Finding a crystal with a target minimum direct gap among crystals of two elements

Candidate by candidate, r2SCAN calculations in GPAW test 12 crystals of two elements for a minimum direct gap within 0.20 eV of 3.35 eV. All calculations start from crystal structures that PBEsol has already relaxed.

Below, each candidate appears with its known mean atomic mass.

| candidate | structure | mean atomic mass (u) |
|---|---|---|
| InSb | wurtzite | 118 |
| BSb | wurtzite | 66 |
| YN | rock salt | 51 |
| SiC | P3m1 | 20 |
| Si3Ge | Imm2 | 39 |
| CdSe | wurtzite | 96 |
| BeS | zinc blende | 21 |
| NaP3 | R-3m | 29 |
| CO2 | P3_221 | 15 |
| Ta2O5 | Pmmn | 63 |
| Si5Ge | Imm2 | 36 |
| SiC | wurtzite | 20 |

The search draws on a trend in earlier results for crystals of two elements. Those with a higher mean atomic mass mostly show a smaller minimum direct gap.

The search starts with CdSe. Its minimum direct gap is 1.13 eV. That is too low, so we pick a crystal with a lower mean atomic mass: Ta2O5, with 63 u. It gives 3.25 eV. This is the crystal the search is after, found after two runs.